Let us ask at what biaxial strain in its plane the band gap of SbAsTe2S (single layer) equals 0.60 eV, allowing a tolerance of 0.01 eV. The answer comes from calculations with PBE+SOC, made in GPAW 26.7.0. The geometry of each crystal comes from an earlier relaxation with PBE, which is a different method from the one used here. Only a discrete set of settings can be examined here, namely -2, -1, 0, +1 and +2 %.

We begin at +2 % and obtain 0.40 eV.

A value that is too low at the very edge of the range leaves only one side to search. Of the settings on that side, +1 % comes next. It gives 0.47 eV.

The last two runs, joined by a straight line, point to roughly -0.9 %. At -1 %, the nearest available setting, the result is 0.60 eV.

With this result inside the tolerance, the search is complete. It took three runs.